Looking through films with (010) faces that contain carbon for a target ionisation energy

This search goes through 8 films with (010) faces that contain carbon, calculating one ionisation energy at a time with PBE in CP2K, until one comes within 0.1 eV of 5.3 eV. Earlier calculations give the band gap for every candidate, as shown in the following table.

| candidate | crystal structure | film | band gap (eV) |
|---|---|---|---|
| LiBC5(010) | Amm2 | 7.6 Å | 0.7 |
| Si2Ge2SnC(010) | Cm | 3.7 Å | 0.7 |
| KYC4(010) | C2/m | 5.8 Å | 2.3 |
| PbCO3(010) | Pnma | 7.9 Å | 3.5 |
| Si2GeC(010) | Cm | 6.9 Å | 0.3 |
| Si5SnC2(010) | Cm | 3.6 Å | 0.9 |
| Ag4GeCS6(010) | Cm | 17.7 Å | 0.8 |
| Si3GeC4(010) | Cm | 7.1 Å | 0.3 |

In earlier results for films with (010) faces that contain carbon, the band gap and the ionisation energy mostly rise together, so a larger band gap points to a higher ionisation energy. This guides the choice.

The first candidate is Ag4GeCS6(010), with an ionisation energy of 5.6 eV. Since the result is above the target, we look for a smaller band gap. Si2GeC(010), at 0.3 eV, gives 5.1 eV. That is too low. Moving to a larger band gap, we take LiBC5(010), whose band gap is 0.7 eV. Its result is 5.3 eV. After three runs, we have found a match: LiBC5(010), with 5.3 eV.